# Search over biaxial strain in the (0001) plane for a prescribed minimum direct gap of WMoSe4 (P-3m1)

The aim here is to find the biaxial strain in the (0001) plane for which WMoSe4 (P-3m1) has a minimum direct gap of 1.42 eV, to within 0.02 eV. Calculations were carried out with VASP 6.6.1 at the rev-vdW-DF2 level. Runs are available at -1.5, 0, +1.5 and +3 % and at no other settings.

At +1.5 %, the calculated value is 1.13 eV. The result is under the target. A second calculation at -1.5 %, performed to find out which direction to follow, gives 1.43 eV. This lies within the tolerance, and the search ends here. An interpolation of the results places the exact target of 1.42 eV at about -1.40 %.